Identifying a crystal with a required formation energy among crystals of space group I-4

We sought, among 10 crystals of space group I-4, a crystal with a formation energy of -1.178 eV/atom, within 0.080 eV/atom. The formation energy was calculated for one candidate at a time with r2SCAN in the unnamed code.

For all candidates, the mean atomic mass is available beforehand, as listed below.

```
candidate    mean atomic mass (u)
ZnSnPbSe4                     101
CdCuAgGeTe4                   108
MgCdSn2P4                      62
GaPO4                          27
Zn2SiGeSb4                     90
ScAlCuAgS4                     46
Cd2SiGeAs4                     78
Zr2HfTiO8                      45
ZnSiPbSe4                      88
ZnGePbSe4                      94
```

Earlier results for crystals of space group I-4 show that those with a higher mean atomic mass mostly have a higher formation energy, and this trend was used to guide the choice of candidates. For ZnGePbSe4, taken first, the result is -0.439 eV/atom. As the result exceeds the target, we turned to Cd2SiGeAs4, whose mean atomic mass is lower (78 u). The calculated value is -0.182 eV/atom. The calculation for Cd2SiGeAs4 runs counter to the rule of thumb, indicating that factors other than the mean atomic mass also play a role. Since the result is too high, a candidate with a lower mean atomic mass was selected, namely MgCdSn2P4 (62 u), which gives -0.298 eV/atom. The value lies above the target. The next candidate, ScAlCuAgS4, has a lower mean atomic mass of 46 u and yields -1.140 eV/atom. Its value matches the target of -1.178 eV/atom within the tolerance, so this is the crystal being looked for.